Here is our question. At which pressure does the band gap of ScTaGe2O6 (Fm-3m) reach 1.77 eV, within 0.01 eV? We answer it with PBE calculations in CP2K. Keep in mind that only a few settings are available. They are 0, 4, 8, 12 and 16 GPa.

Our starting point is 0 GPa. There the calculation gives 1.59 eV. A result that is too low at the outermost setting leaves only one direction open. The subsequent run therefore used 4 GPa, for which the value was 1.66 eV.

Draw a straight line through the last two runs. It reaches the target at about 10.3 GPa. The nearest available setting is 12 GPa, which gives 1.77 eV. This value lies within the tolerance. The search ends after three runs.